The question now is which of 11 sulfur-doped crystals has a substitution energy of 1.556 eV, to within 0.090 eV. I calculate the substitution energy with PBEsol in VASP, one candidate at a time.

The table below lists the distance to the site's neighbours of every candidate, taken from earlier calculations.

| candidate | crystal structure | defect | mean distance to neighbours (Å) |
|---|---|---|---|
| Mn6Ni16P7 | Fm-3m | S-doped, cell of 29 atoms | 2.18 |
| In4SbP3 | P-43m | S-doped, cell of 32 atoms | 2.66 |
| Ca4Te3Se | Pm-3m | S-doped, cell of 32 atoms | 3.03 |
| ScAlN2 | C2/m | S-doped, cell of 48 atoms | 2.35 |
| Al3SbAs2 | Imm2 | S-doped, cell of 30 atoms | 2.47 |
| Hf2Ta2NbC5 | C2/m | S-doped, cell of 30 atoms | 2.46 |
| InAlN2 | R3m | S-doped, cell of 28 atoms | 2.37 |
| PbO2 | rutile | S-doped, cell of 24 atoms | 2.53 |
| Ti8CN3 | P-4m2 | S-doped, cell of 24 atoms | 2.24 |
| Ga3AsP2 | P3m1 | S-doped, cell of 24 atoms | 2.46 |
| TiTa2C3 | P-3m1 | S-doped, cell of 24 atoms | 2.42 |

Among sulfur-doped crystals, a larger distance to the site's neighbours has mostly gone with a lower substitution energy in earlier results, so I let that steer the search.

Starting with S-doped Ti8CN3, I get 2.388 eV. Since the value lies above the target, I choose a crystal with a larger distance to the site's neighbours. This is S-doped TiTa2C3 (2.42 Å), which gives 1.561 eV. This is near enough to 1.556 eV, and I take this crystal as the one sought.